Target entropy at 298 K among crystals of space group Pm-3m

An entropy at 298 K of 20.26 J/(K·mol of atoms), within 1.00 J/(K·mol of atoms), is looked for among 14 crystals of space group Pm-3m. Candidates are calculated singly with PBEsol in VASP 6.6.1. The mean nearest-neighbour distance of each candidate, known from earlier calculations, is listed in the table below.

| candidate | mean nearest-neighbour distance (Å) |
|---|---|
| CsK3Cl4 | 3.24 |
| Ca3TlN | 2.64 |
| Hf3TiN4 | 2.22 |
| Mg3PbSe4 | 2.84 |
| Ca3PbSe4 | 2.97 |
| Lu3PbC | 2.55 |
| Zr4CN3 | 2.29 |
| Sr3PbF8 | 2.50 |
| SrCa3Te4 | 3.19 |
| CsK3F4 | 2.77 |
| Zr3HfN4 | 2.27 |
| Ti3NbH8 | 1.90 |
| Mg3PbB | 2.51 |
| Na4ICl3 | 2.93 |

Among crystals of space group Pm-3m, a larger mean nearest-neighbour distance has mostly been found together with a higher entropy at 298 K in earlier results. The choice of the next candidate was guided by this.

1. The first candidate is Mg3PbB, for which 33.45 J/(K·mol of atoms) is obtained.
2. With the result above the target, Ti3NbH8 is calculated next, as its mean nearest-neighbour distance of 1.90 Å is smaller. This yields 9.76 J/(K·mol of atoms).
3. The linear estimate from the last two results is a mean nearest-neighbour distance of about 2.17 Å. The remaining candidate nearest to that is Hf3TiN4, at 2.22 Å, and it gave 20.65 J/(K·mol of atoms).

This crystal matches the target of 20.26 J/(K·mol of atoms) within the tolerance and is taken as the result of the search.